Using UPET with PET-OMat-S, runs at several settings were made to find the strain along [001] under uniaxial stress at which the volume per atom of Zn2Ni2SbAs (P4mm) is 15.192 Å³, within 0.004 Å³. Only the settings -1.5, -1, -0.5 and 0 % were available for the runs.

Starting at 0 %, the calculation returns 15.253 Å³. It is known that stretching a crystal usually gives it more volume. As the current value was too high, this pointed towards -1 %, and that run returned 15.194 Å³. This value is sufficiently close to the target, and so no further runs were needed.